Which of 11 crystals of space group Fm-3m that contain iodine reaches a lattice parameter a of 11.94 Å, within 0.10 Å? Candidates are calculated one after another with MACE-MPA-0 in MACE 0.3.16. Known mean atomic mass for all candidates is listed below.

| candidate | mean atomic mass (u) |
|---|---|
| K2ReI6 | 113.98 |
| Tl2TeI6 | 144.20 |
| Ca2AgIO6 | 41.09 |
| Rb2TeI6 | 117.77 |
| Cs2PtI6 | 135.81 |
| Cs2TeI6 | 128.31 |
| K2TeI6 | 107.47 |
| KPb2IO6 | 67.64 |
| NaPb2IO6 | 66.03 |
| NaSr2IO6 | 42.11 |
| RbPb2IO6 | 72.28 |

Earlier results for crystals of space group Fm-3m that contain iodine mostly pair a higher mean atomic mass with a larger lattice parameter a. The next candidate is chosen on that basis.

The search starts with Ca2AgIO6: lattice parameter a is 8.24 Å. To raise the value, Rb2TeI6 (mean atomic mass 117.77 u, so higher) is tried: 11.95 Å. The target is met by Rb2TeI6: 11.95 Å.